### Screening iodine-doped crystals for a target change in volume per atom

This workflow searches 11 iodine-doped crystals for a change in volume per atom of 1.9 %, accepting results within 0.1 %. Each candidate is calculated in turn with PBE in the unnamed plane-wave code.

Earlier calculations give the following values of distance to the site's neighbours for the candidates.

| candidate | crystal structure | defect | mean distance to neighbours (Å) |
|---|---|---|---|
| SnPbTeS | R3m | I-doped, cell of 28 atoms | 3.3976 |
| AuGe2SbTe5 | P3m1 | I-doped, cell of 36 atoms | 3.1618 |
| Te | P3_221 | I-doped, cell of 27 atoms | 3.3285 |
| GaCuSeS | Cc | I-doped, +0.75% biaxial strain in the (001) plane, cell of 32 atoms | 2.7678 |
| ScSe | I4/mmm | I-doped, −1.6% biaxial strain in the (001) plane, cell of 32 atoms | 2.9424 |
| Al2S3 | Cc | I-doped, cell of 30 atoms | 2.7559 |
| Ag2S | Cmcm | I-doped, cell of 24 atoms | 2.9989 |
| BeCdTeSe | P3m1 | I-doped, cell of 36 atoms | 2.4843 |
| Sn4TeSe2S5 | Cm | I-doped, cell of 24 atoms | 3.1180 |
| GaCuS2 | Cm | I-doped, −1% biaxial strain in the (10-10) plane, cell of 32 atoms | 2.7413 |
| Cd3Hg2Se2S3 | R3m | I-doped, cell of 40 atoms | 3.0129 |

For iodine-doped crystals, earlier calculations indicate that a smaller change in volume per atom mostly accompanies a larger distance to the site's neighbours. The candidates are ranked accordingly.

For the first candidate, I-doped SnPbTeS, the result is 1.3 %. The last result is short of the target, so the search moves to I-doped Te, which has a smaller distance to the site's neighbours (3.3285 Å). It returns 0.8 %. This goes against expectation: I-doped Te brings the value further from the target, so factors other than the distance to the site's neighbours play a part. The search proceeds. Since the value is too low, I-doped Sn4TeSe2S5 is tried next because of its smaller distance to the site's neighbours of 3.1180 Å. Its result is 2.1 %. Linear estimate for the distance to the site's neighbours at the target: about 3.1504 Å. Nearest remaining candidate: I-doped AuGe2SbTe5, at 3.1618 Å, giving 1.9 %. This is the crystal the search was looking for, so it ends here.